To find the pressure that brings the lattice parameter b of RuO4 (C2/c) to 4.18 Å (tolerance 0.01 Å), we ran a series of PET-OMat-S+D3(BJ) calculations in UPET. Within this study, runs can be made at 0, 1, 2 and 3 GPa and at no other setting.

We started at 0 GPa, which gives 4.40 Å. At this stage the result was too high. It is known that pressure usually shortens the lattice parameters, so 2 GPa was chosen next, giving 4.23 Å.

A straight line through the last two runs reaches the target at about 2.6 GPa. The nearest available setting, 3 GPa, gives 4.18 Å. No further settings were tried, as this value falls within the tolerance. The search thus required three runs.